The aim is to find the biaxial strain in the (010) plane that brings the minimum direct gap of Ge2SeS (Pmn2_1) to 1.008 eV within 0.010 eV, using rev-vdW-DF2 calculations performed in Quantum ESPRESSO 7.5. The available runs are restricted to the settings -1.5, -1, -0.5 and 0 %.

The search starts at 0 %, where the result is 1.082 eV. Because the initial run was made at the extreme setting and its value was too high, the search could continue in one direction only. At -0.5 % the value is 1.004 eV.

The value is within the tolerance of the target, so the search stops here, after two runs in total. An interpolation between the runs gives about -0.474 % for exactly 1.008 eV.